Tuning the volume per atom of Hf (hcp) by share of Hf replaced by Ti

Calculations with PET-OMat-S in UPET determine the share of Hf replaced by Ti at which the volume per atom of Hf (hcp) comes to 19.89 Å³, within 0.30 Å³. Runs are available only at 0, 25, 50, 75 and 100 %.

At 0 %, the first result is 22.41 Å³. The starting setting lay at the limit of the range, and its value exceeded the target. All remaining candidates lay on one side of it. 50 % was tried next and gave 19.99 Å³. This is within the tolerance. The search ends after two runs.